# Target effective electron mass: a search across crystals that contain lithium

The aim of this search is an effective electron mass of 0.35 mₑ within 0.04 mₑ among 9 crystals that contain lithium. The effective electron mass of each candidate was calculated individually with optB88-vdW in SIESTA. Prior to these calculations, the crystal structures were relaxed with PBE. From earlier calculations, I have the following values of band gap for the candidates.

| candidate | structure | band gap (eV) |
|---|---|---|
| LiGaS2 | I-42d | 2.8 |
| LiPb2IO6 | Fm-3m | 2.0 |
| LiInS2 | R3m | 0.6 |
| LiAlS2 | R3m | 1.6 |
| NaLiTa2O6 | R3 | 3.3 |
| LiScS2 | R3m | 1.9 |
| LiGaS2 | R3m | 0.6 |
| Li4AgBr5 | I4/mmm | 1.8 |
| NaLiTaNbO6 | R3 | 3.1 |

For crystals that contain lithium, earlier calculations show that the effective electron mass mostly rises with the band gap: a larger band gap usually comes with a larger effective electron mass. This guided my choice. Starting with NaLiTaNbO6, I obtain 1.18 mₑ. To bring the result down, I turned to LiAlS2, which has a smaller band gap of 1.6 eV. Its result is 0.26 mₑ. From a linear estimate based on the last two results, the target corresponds to a band gap near 1.7 eV. The closest remaining candidate is Li4AgBr5, with 1.8 eV. Its result is 0.38 mₑ. The search therefore ends here, with this crystal as the one sought.